Among 14 crystals of three elements, we look for a maximum zone-centre phonon frequency without LO shift of 248.52 cm⁻¹, within 10.00 cm⁻¹. The maximum zone-centre phonon frequency without LO shift of each candidate is calculated in turn, with PET-OMat-S in UPET 0.3.1. From earlier calculations we already know the bulk modulus of every candidate. These values are collected in the following table.

| candidate | structure | bulk modulus (GPa) |
|---|---|---|
| NbV2Al | Ama2 | 147.26 |
| CoPtSi2 | Pmm2 | 190.82 |
| HfTaC2 | P4/mmm | 271.18 |
| InCo2Ni | I4/mmm | 149.84 |
| Zr3Hf2Pb | P-6m2 | 93.43 |
| TiTaSi2 | Pmc2_1 | 174.07 |
| Y3ScAu4 | Im-3m | 85.50 |
| CoNi2Pd2 | I4mm | 176.25 |
| VCo2N3 | P-3m1 | 267.16 |
| BaAl3Cu | I4mm | 52.29 |
| Cd3NiS4 | Amm2 | 53.57 |
| Cd3Pd3Sb2 | Pm | 74.07 |
| CoCu2Sn | P4mm | 122.80 |
| NbMnBi2 | P-3m1 | 55.30 |

Earlier results for crystals of three elements suggest a trend: a higher bulk modulus usually comes with a higher maximum zone-centre phonon frequency without LO shift. The choice of candidates follows this trend.

Our first calculation is for Y3ScAu4, with a result of 157.60 cm⁻¹. We fell short, so next comes CoCu2Sn, whose bulk modulus of 122.80 GPa is higher. Its result is 206.61 cm⁻¹. Fitting a straight line through the last two points, we aim for a bulk modulus of about 154.70 GPa. That leads us to InCo2Ni (149.84 GPa), which gives 248.26 cm⁻¹. This crystal is the one we were looking for, since its result lies within the tolerance of the target.